Finding the strain along [11-20] under uniaxial stress that gives MoP (WC type) the volume per atom we want

Our goal here is a volume per atom of 14.650 Å³ for MoP (WC type), within 0.009 Å³. We vary the strain along [11-20] under uniaxial stress and calculate each setting with PBE in VASP. Here the calculations cover -0.8, 0, +0.8 and +1.6 % and no other settings.

We begin with 0 %, which gives 14.534 Å³. Right now we are too low. Here the physics helps: stretching a crystal usually gives it more volume. That points us to +1.6 %, which gives 14.652 Å³. That falls inside the tolerance around the target, and we are done after two runs.